At which biaxial strain in the (001) plane does the band gap of AlH3O3 (P2_12_12_1) come to 5.77 eV, within 0.03 eV? This was determined from LDA calculations in CP2K. For the geometries, we relied on an earlier relaxation with PBE. Only the settings -2, -1, 0, +1 and +2 % are accessible in the present set of runs.

A first calculation at +1 % results in 5.52 eV.

A second run at −1 %, made because the first value was too low and the direction not yet known, yields 5.79 eV.

This lies within the tolerance, and the search for 5.77 eV ended after two runs.

A value of exactly 5.77 eV corresponds, by interpolation, to roughly −0.85 %.